The task is to locate the share of Ba replaced by Sr for which the lattice parameter c of BaO (NiAs type) equals 6.41 Å, with a tolerance of 0.02 Å. All runs use MACE-MPA-0 in MACE. Runs can be carried out at 0, 33.3, 66.7, 83.3 and 100 %, and at no other settings.

The search begins at 33.3 %, where the result is 6.55 Å. Because the value exceeds the target and one run gives no direction, the next calculation is made at 0 %, with the result 6.69 Å. From a straight line through the latest two points, the target is expected at about 67 %. The next run therefore uses 66.7 %, the closest available setting, and yields 6.41 Å. With this value inside the tolerance, no further runs are needed.